Biaxial strain in the (0001) plane as a means of setting the maximum zone-centre phonon frequency without LO shift of MoSe2 (P6_3/mmc)

The aim here is to find the biaxial strain in the (0001) plane for which MoSe2 (P6_3/mmc) has a maximum zone-centre phonon frequency without LO shift of 347.16 cm⁻¹, within 0.50 cm⁻¹, using PBE+D3(BJ) calculations in VASP. Runs are limited to -2, -1, 0, +1 and +2 %, and no intermediate settings are available.

A first calculation is made at -1 % and gives 352.51 cm⁻¹. The value exceeds the target. Since one run alone does not indicate the direction, we try 0 % next and obtain 350.08 cm⁻¹. A linear estimate from the last two results places the target near +1.2 %. We therefore run at +1 %, the closest available setting, and obtain 347.37 cm⁻¹. The target value is thus reached within the tolerance, and the search ends at this point.